### Finding the share of O replaced by S that gives SrO (rock salt) a chosen density

The aim here is a density of 3.60 g/cm³ for SrO (rock salt), to within 0.06 g/cm³, by adjusting the share of O replaced by S. Each trial is a calculation with PBE in GPAW 26.7.0. The calculations can only be carried out at a fixed set of settings, namely 0, 25, 50, 75 and 100 %.

A first calculation at 25 % yields 4.32 g/cm³. Since the result lies above the target and one run says nothing about the trend, a second run follows at 75 %. The result is 3.72 g/cm³. The result has moved toward the target but has not reached it, so we continue to 100 % and get 3.56 g/cm³. With this, the target of 3.60 g/cm³ is met within the tolerance, and no further runs are needed. Between the calculated points, the exact value of 3.60 g/cm³ would fall at roughly 93.8 %.